The aim is to find the biaxial strain in the (0001) plane at which ZnBeTeSe (P3m1) has a strain normal to the plane of 0.55 %, to within 0.06 %. Calculations use PET-MAD-S 1.6 in UPET 0.3.1. Calculations can be done at -1.5, -0.75, +0.75 and +1.5 % only, which sets the resolution of the answer.

The first run, at -0.75 %, gives 0.29 %.
The current result is too low, and a crystal that is stretched in a plane usually gets thinner across it. The search accordingly continues with -1.5 % and obtains 0.59 %.
With this, the target is met and the search is complete.